What we want is the biaxial strain in the (001) plane at which Sr2TiSnO6 (Fm-3m) has a volume per atom of 12.89 Å³, give or take 0.03 Å³. To find it, we run SevenNet-l3i5 calculations in SevenNet. Here the choice is fixed in advance: a run is possible at -2, -1, 0, +1 and +2 % and at no other setting.

The first run, at +2 %, gives 13.43 Å³. Here is the reasoning. The value is too high, and stretching a crystal usually gives it more volume. Following that, we pick +1 % and get 13.25 Å³. Put a straight line through the last two results and it crosses the target around −1.0 %. The closest setting on offer is −1 %, which gives 12.90 Å³. That is within the tolerance, so we stop.